Here the question is which crystal among 13 films that contain cadmium reaches an ionisation energy of 7.01 eV, within 0.09 eV. We calculate the ionisation energy candidate by candidate with PBE in VASP. All calculations start from structures that were relaxed with PBEsol in a previous step. Earlier calculations already give the band gap for each candidate, as listed in the following table.

```
candidate	crystal structure	film	band gap (eV)
Zn2Cd3Se2S3(11-20)	R3m	4.1 Å	2.2
Mg3Cd2O5(010)	Immm	6.7 Å	1.7
MgZnCdTe3(10-10)	P6_3mc	11.6 Å	1.6
CdPbTe2(11-20)	R-3m	8.8 Å	0.5
CdGeP2(110)	I-42d	4.0 Å	1.3
CaCdF4(11-20)	R-3m	7.6 Å	4.1
MgCd4Te2Se3(11-20)	R3m	8.8 Å	1.6
CaCdAsBr(11-20)	P-6m2	9.6 Å	1.5
CdPbTeSe(11-20)	R3m	6.4 Å	1.6
ZnCdTeSe(11-20)	P3m1	4.3 Å	2.4
Na2CdCl4(010)	Pbam	5.9 Å	4.1
CdSnO3(0001)	R-3	15.0 Å	1.5
Cd2Pb3Te5(100)	C2/m	12.8 Å	0.7
```

Since earlier results for films that contain cadmium show that those with a larger band gap mostly have a higher ionisation energy, we let the band gap guide our choice.

The first candidate is CdGeP2(110), and the calculation gives 5.62 eV.

Too low. A crystal with a larger band gap should bring us closer, so we try ZnCdTeSe(11-20) with 2.4 eV, which gives 5.72 eV.

Since we are below the target, the next candidate should have a larger band gap. We choose CaCdF4(11-20), whose band gap is 4.1 eV, and get 6.96 eV.

The search among the crystals is complete, since this one meets the target of 7.01 eV.